Target: a band gap of 1.24 eV for NaS (P6_3/mmc), within 0.01 eV. The setting varied is biaxial strain in the (0001) plane, and the band gap is calculated with LDA using SIESTA. Runs are available only at 0, +1, +2 and +3 %.

At +2 %, the starting point, the result is 1.20 eV. That is too low, and one run does not show which way to go. A second run at 0 % gives 1.11 eV. Drawing a straight line through the last two results puts the target near +2.9 %. At +3 %, the nearest setting available, the result is 1.24 eV. Since this is within tolerance, the search ends after three runs.